# Selecting from crystals of space group Cm by mean nearest-neighbour distance

Our task is to find, among 9 crystals of space group Cm, a crystal whose mean nearest-neighbour distance is 2.09 Å, within 0.02 Å. Each candidate is calculated in turn with GFN1-xTB, using tblite.

We start from the mean atomic mass of the candidates, known in advance and given in the following table.

```
candidate    mean atomic mass (u)
SiGe11                      68.92
Al3GaIn2P6                  47.18
YGa5N6                      43.46
Al3Ga3As5P                  57.97
AlGa6Sb2As5                 75.96
Ga6As4PN                    63.58
Al5As4P                     46.56
Ga5SbAs3P                   72.61
Si3Ge13                     64.28
```

For crystals of space group Cm, earlier results suggest that mean atomic mass and mean nearest-neighbour distance mostly rise together. A candidate with a higher mean atomic mass is therefore likely to have a larger mean nearest-neighbour distance, and we choose accordingly. First we calculate SiGe11 and find 2.50 Å. Since we are above the target, we choose a crystal with a lower mean atomic mass. YGa5N6, at 43.46 u, gives 1.97 Å. A straight line through the last two results puts the target at a mean atomic mass of about 49.22 u. Among the crystals left, Al3GaIn2P6 comes nearest, with 47.18 u, and it gives 2.42 Å. A linear estimate from the last two results points to a mean atomic mass of about 44.45 u. Of those left, Al5As4P is nearest at 46.56 u. It gives 2.39 Å. The search stops here without finding the crystal. The rule we followed, together with what we have computed, points to a mean atomic mass between 43.46 u and 46.56 u, but no candidate left to try has a value there. Of the crystals examined, YGa5N6 came nearest, with 1.97 Å.